This entry determines, by calculations with PBEsol in VASP, the biaxial strain in the (001) plane that brings the mean nearest-neighbour distance of GeSnO4 (Cmmm) to 1.9400 Å within 0.0010 Å. Only the settings -0.75, 0, +0.75 and +1.5 % may be used for the runs.

The first calculation, at 0 %, yields 1.9289 Å. Given that stretching a crystal usually moves its atoms apart, a value that is too low points towards +0.75 %. The run at that setting gives 1.9360 Å. Linear estimation from the last two runs suggests +1.17 %. Taking the nearest available setting, +1.5 %, one obtains 1.9434 Å. Between the adjacent settings +0.75 % and +1.5 % the result passes through the target of 1.9400 Å, but neither value is within the tolerance. The best available is +1.5 %, at 1.9434 Å. By linear interpolation the target would be reached at about +1.16 %.